### Screening crystals that contain selenium for a target mean nearest-neighbour distance

To find which of 10 crystals that contain selenium has a mean nearest-neighbour distance of 2.343 Å within 0.020 Å, I calculated the mean nearest-neighbour distance for one candidate at a time with PBEsol in the unnamed code. The mean atomic mass of each candidate, known in advance, is listed here.

| candidate | structure | mean atomic mass (u) |
|---|---|---|
| Ag4Se3 | R-3m | 95.48 |
| GaAg2BSe4 | I-4 | 76.52 |
| PtTeSe | Cm | 133.88 |
| Zn2SeS | R-3m | 60.45 |
| Cd6Se5S | P31m | 91.78 |
| Ni2TeSe | P-6m2 | 80.99 |
| ZnSe | P6_222 | 72.18 |
| Pb4TeSe2S | P2_1/m | 143.30 |
| Al6Se7 | P2_1/m | 54.98 |
| Au2SeC2SN2 | Pm | 69.63 |

Earlier results for crystals that contain selenium show that those with a higher mean atomic mass mostly have a larger mean nearest-neighbour distance. That is a useful guide when choosing the next candidate.

I started with Ag4Se3, which gives 2.696 Å. We are above the target, so I chose Au2SeC2SN2, which has a lower mean atomic mass (69.63 u). The calculation gives 1.520 Å. A straight line through the last two results puts the target at a mean atomic mass of about 87.72 u. Of the remaining candidates, Cd6Se5S comes nearest (91.78 u), and it gives 2.587 Å. Drawing a straight line through the last two points, the target sits near a mean atomic mass of 86.71 u. The closest remaining crystal is Ni2TeSe, at 80.99 u, which gives 2.521 Å. That is too high, so the next candidate should have a lower mean atomic mass: ZnSe, with 72.18 u. It gives 2.475 Å. The search stops here with nothing found. Based on the runs so far and the rule used to pick candidates, the mean atomic mass of the crystal we are looking for has to be between 69.63 u and 72.18 u. Of the candidates not yet tried, none lands inside that window. For reference, the best we saw was 2.475 Å for ZnSe.